# Exercise: tuning the density of InN (zinc blende) through the share of In replaced by Al

Exercise: find the share of In replaced by Al for which the density of InN (zinc blende) equals 4.06 g/cm³ to within 0.30 g/cm³. We use PBEsol, as implemented in the unnamed plane-wave code. Only the settings 0, 25, 50, 75 and 100 % are available for the calculations.

We begin at 100 %. The result is 3.25 g/cm³. A first result below the target at the outermost setting leaves only one direction open. The search therefore turns to 50 % and finds 5.52 g/cm³. From the last two points, a straight line predicts the target at roughly 82 %. We choose 75 %, which is closest. The result is 4.51 g/cm³. No available setting meets the tolerance. The target 4.06 g/cm³ falls between the results for 75 % and 100 %, which are neighbours. We report 75 % as the closest, giving 4.51 g/cm³. Linear interpolation puts the target near 84 %.